We seek the biaxial strain in the (001) plane for which the calculated density of Ta2Nb3C2N3 (Amm2) equals 10.594 g/cm³ within 0.030 g/cm³. All runs use r2SCAN in VASP 6.6.1. Calculations are available only at the following settings: 0, +1.2, +2.4 and +3.6 %.

The first run, at +3.6 %, gives 10.052 g/cm³. The value so far is too low. Since stretching a crystal usually lowers its density, the next setting is +1.2 %, which gives 10.398 g/cm³. A straight line through the last two points puts the target near -0.2 %. We run at 0 %, the nearest available setting, and obtain 10.575 g/cm³. This is within the tolerance, so the search ends.